This search looks for the share of Ga replaced by In that brings the density of Ga3AlAs4 (P-43m) to 5.00 g/cm³ within 0.01 g/cm³. All runs use r2SCAN in VASP. The available settings were limited to 0, 33.3, 66.7 and 100 %.

With the setting at 100 %, the first result is 5.17 g/cm³. Starting at the edge of the range produced a result that was too high. The search therefore continues on the one remaining side with 33.3 %, for which the calculation gives 5.00 g/cm³. This is within the tolerance, and the search ends after two runs.